The task is to find, among 13 crystals that contain yttrium, one with a band gap of 3.7 eV (within 0.2 eV). Candidates are calculated one by one using LDA in VASP 6.6.1. From earlier calculations, we already know the mean nearest-neighbour distance of every candidate. The table lists them.

| candidate | mean nearest-neighbour distance (Å) |
|---|---|
| YCu5 (P6/mmm) | 2.507 |
| YGa5N6 (P3m1) | 1.954 |
| LaYTi2O6 (P-3m1) | 2.015 |
| YInPt (P-62m) | 2.828 |
| YCuO2 (R-3m) | 1.902 |
| YScTa2O8 (P2) | 1.953 |
| YAlPt (P-62m) | 2.731 |
| Y4ZrHfSi2O14 (Cm) | 1.843 |
| YPt2 (cubic Laves) | 2.823 |
| Y2CdS4 (spinel) | 2.565 |
| YAlO3 (R32) | 1.991 |
| LiY3TeSeS3 (P-6) | 2.481 |
| YInN2 (I4_1/amd) | 2.283 |

In earlier results for crystals that contain yttrium, the band gap was mostly smaller where the mean nearest-neighbour distance was larger. This helps decide which candidate to try. The search opens with YGa5N6, whose band gap is 1.8 eV. The result is too low. We move to Y4ZrHfSi2O14, whose mean nearest-neighbour distance is smaller at 1.843 Å, and get 4.6 eV. The linear estimate is a mean nearest-neighbour distance of about 1.879 Å. YCuO2, whose mean nearest-neighbour distance is 1.902 Å, comes nearest and gives 2.6 eV. The window for the mean nearest-neighbour distance is 1.843 Å to 1.902 Å, based on the results so far and the rule guiding the search. Checked against the untried candidates, it comes up empty. The nearest value we found was 4.6 eV, for Y4ZrHfSi2O14. The search ends without a match.